**Finding the pressure at which InCu3Ag2Sn2 (Pm) reaches the wanted mean nearest-neighbour distance**

At what pressure does the mean nearest-neighbour distance of InCu3Ag2Sn2 (Pm) come to 2.6221 Å, within 0.0010 Å? The runs below, done with r2SCAN in VASP, answer this. I should say that runs are possible at 0, 1.5, 3 and 4.5 GPa and at nothing in between.

The first run was at 0 GPa, with a result of 2.6491 Å. The value so far is too high. Since pressure usually brings the atoms closer together, the next setting belongs on the side that corrects this, so I tried 1.5 GPa, which gives 2.6406 Å. The linear estimate from the two latest runs is about 4.8 GPa. At 4.5 GPa, the nearest setting available, the result was 2.6228 Å. This result is close enough to 2.6221 Å, so no further runs are needed. The search took three runs in total.